At what pressure does the lattice parameter b of Hf2TiO6 (Immm) come to 4.9716 Å within 0.0030 Å? I determined this with PBE calculations in CP2K. The available runs cover 0, 2, 4 and 8 GPa and nothing in between.

My first calculation is at 0 GPa. It gives 4.9799 Å.

At this point the value was too high, and it is known that pressure usually shortens the lattice parameters. Following that, I tried 2 GPa, which gave 4.9671 Å.

I found no setting that works. 0 GPa and 2 GPa are neighbouring settings, and the target of 4.9716 Å lies between their results, but neither result is within the tolerance. The closer one is 2 GPa, at 4.9671 Å. A straight line between the two results reaches the target at about 1.3 GPa.